# Screening crystals of three elements by effective electron mass

Goal of this workflow: among 9 crystals of three elements, find one whose effective electron mass is within 0.030 mₑ of 0.204 mₑ. The candidates are calculated one at a time in Quantum ESPRESSO 7.5 at the PBEsol level.

Here is the minimum direct gap for each candidate, as found in earlier calculations.

```
candidate,structure,minimum direct gap (eV)
LiH2N,I-4,3.4
Al2CdSe4,I-4,2.0
Ta2ZnO6,P4_2/mnm,2.9
LaScO3,C2/m,3.1
CaIn2Se4,Aem2,1.4
SrMgO2,Pnma,3.1
Al5As4P,R3m,1.9
Zn3CdTe4,P-43m,1.0
KScO2,I4_1/amd,2.6
```

Among crystals of three elements, a larger minimum direct gap has mostly gone with a larger effective electron mass in earlier results, and the search uses this to choose candidates.

We start with Ta2ZnO6, which gives 0.915 mₑ. We need to come down, so we try Zn3CdTe4, whose minimum direct gap of 1.0 eV is smaller. The calculation gives 0.078 mₑ. A straight line through the last two results puts the target at a minimum direct gap of about 1.3 eV. Of the candidates left, CaIn2Se4 comes nearest with 1.4 eV, and it gives 0.186 mₑ. This crystal meets the target within the tolerance. The search took three runs in total.